Problem: at which share of S replaced by Te does the lattice parameter b of Zn2SeS (P-4m2) reach 5.6050 Å, to within 0.0200 Å? This is answered by calculations with PBEsol in VASP. Calculations can only be run at the following settings: 0, 33.3, 66.7 and 100 %.

We start at 0 % and obtain 5.4975 Å.

Since the first run was already at an end of the range and came out too low, all remaining settings lie on one side. 33.3 % is next and gives 5.6098 Å. This is within the tolerance of the target, so the search ends here.